Which of 9 crystals of three elements has a maximum zone-centre phonon frequency without LO shift of 191.7 cm⁻¹, within a tolerance of 7.0 cm⁻¹? To answer this, the maximum zone-centre phonon frequency without LO shift of individual candidates is calculated in turn with optB88-vdW in CP2K.

Previous calculations have established the mean nearest-neighbour distance of each candidate. The table below presents these values.

| candidate | mean nearest-neighbour distance (Å) |
|---|---|
| GeTeSe (P3m1) | 2.8525 |
| Sr2PCl (R-3m) | 3.0530 |
| Li2BrCl (P3m1) | 2.4058 |
| SnSeS (P3m1) | 2.6977 |
| ReTeS (P6_3mc) | 2.5257 |
| ZnPbTe2 (P3m1) | 2.8140 |
| Zn2NiPd (Pmmm) | 2.5814 |
| KInSe2 (P-4m2) | 2.7821 |
| GaInSe2 (P6_3mc) | 2.6076 |

In selecting candidates, use is made of the observation, based on earlier results for crystals of three elements, that a larger mean nearest-neighbour distance is mostly associated with a lower maximum zone-centre phonon frequency without LO shift.

The search begins with Li2BrCl, for which the calculation gives 383.7 cm⁻¹.

Since the result exceeds the target, the next candidate is chosen with a larger mean nearest-neighbour distance. This is GeTeSe, with a mean nearest-neighbour distance of 2.8525 Å, and its calculation yields 163.0 cm⁻¹.

A linear estimate from the last two results puts the target near a mean nearest-neighbour distance of 2.7944 Å. The closest remaining candidate is KInSe2 (2.7821 Å), which yields 213.6 cm⁻¹.

Linear estimation from the two latest results indicates a mean nearest-neighbour distance of about 2.8126 Å. Of those remaining, ZnPbTe2 (2.8140 Å) is the nearest, and it gives 188.8 cm⁻¹.

As this value is within the tolerance of the target, the search is concluded, and this crystal is the one sought.